## Setting the band gap of Cu2O (Pn-3m) by way of the thickness of a film with (111) faces

At which thickness of a film with (111) faces does the band gap of Cu2O (Pn-3m) reach 0.75 eV, within 0.01 eV? Calculations with r2SCAN in VASP should answer this. The available settings are 4.9, 7.3, 9.8 and 12.2 Å, and no others.

Run one is at 9.8 Å and yields 0.70 eV.

That falls short of the target. A second run at 4.9 Å should show the direction, and it gives 0.95 eV.

Since the target falls between 4.9 Å and 9.8 Å, we try 7.3 Å, in between, and get 0.75 eV.

That is within the tolerance, so the search stops here.